Among 11 crystals of space group P4_2/mmc that contain oxygen, we look for a mean nearest-neighbour distance of 1.9342 Å within 0.0100 Å, calculating one candidate after another with PBE in VASP 6.6.1.

The following table gives the known mean atomic mass for all candidates.

```
candidate	mean atomic mass (u)
BaSrHfNbO6	59
NiCu2O3	39
BaCaLuAsO6	52
BaSrHfTiO6	55
MnO	35
NiO	37
BaNaHfBiO6	64
PdO	61
TaO2F	58
FeO	36
ZnO	41
```

Earlier results for crystals of space group P4_2/mmc that contain oxygen show that those with a higher mean atomic mass mostly have a larger mean nearest-neighbour distance. This guides the choice of candidates. The first result, for BaNaHfBiO6, is 2.2501 Å. Since the value is above the target, we turn to FeO, with a lower mean atomic mass of 36 u. It returns 1.9154 Å. Since the value is below the target, we turn to NiCu2O3, with a higher mean atomic mass of 39 u. It returns 1.9282 Å. That meets the target of 1.9342 Å within the tolerance. The search ends here, after three runs.